The aim is to find the biaxial strain in the (001) plane that brings the volume per atom of La2ZnAgSb4 (P-4m2) to 26.672 Å³, within 0.040 Å³. This is done by a sequence of calculations with r2SCAN in VASP 6.6.1. The settings open to calculation are restricted to -3, -2, -1 and 0 %.

The starting point is −3 %, for which 25.914 Å³ is found.

The value obtained so far is too low. Since stretching a crystal usually gives it more volume, the next run is made at −2 %, which gives 26.166 Å³.

If the last two runs are joined by a straight line, the target is reached at about 0.0 %. The nearest setting that can be used is 0 %, where the value is 26.680 Å³.

This value lies within the tolerance of the target, so the search is concluded after three runs.